## Crystals of space group R3m: locating a crystal by its minimum direct gap

Target: minimum direct gap equal to 2.1 eV within 0.1 eV, among 10 crystals of space group R3m. Method LDA, code SIESTA, one candidate per run. Geometries come from an earlier relaxation with PBE. Known beforehand for each candidate is its mean atomic mass:

| candidate | mean atomic mass (u) |
|---|---|
| K2TaNbO6 | 44.8 |
| Al4Ga3As7 | 60.1 |
| InGaZnO4 | 44.8 |
| Si2GeN4 | 26.4 |
| MgGaInO4 | 39.0 |
| AlBN2 | 16.5 |
| Si6SnC7 | 26.5 |
| Al5As2P3 | 37.8 |
| Al4InAs2P3 | 46.6 |
| Zn5SeS4 | 53.4 |

Earlier results for crystals of space group R3m show that those with a higher mean atomic mass mostly have a smaller minimum direct gap. That guides the choice here.

1. First candidate: MgGaInO4, with a minimum direct gap of 1.9 eV.
2. The result is too low. Al5As2P3, whose mean atomic mass is 37.8 u and so lower, gives 2.0 eV.

This crystal meets the target within the tolerance. Total: two runs.